At which thickness of a film with (100) faces does the density of states near the Fermi level of WO2 (rutile) reach 0.351 states/eV per atom, within 0.010 states/eV per atom? This is answered here by calculations with PBE in the unnamed plane-wave code. For reference, the available settings are 5, 7.5, 10 and 12.5 Å, and no others.

At 12.5 Å, the first calculation yields 0.299 states/eV per atom. Since the first run already used the outermost setting and fell short, only one side of the range is left to try. With 10 Å, the value comes out at 0.350 states/eV per atom. The value is now close enough to 0.351 states/eV per atom, and the search ends after two runs.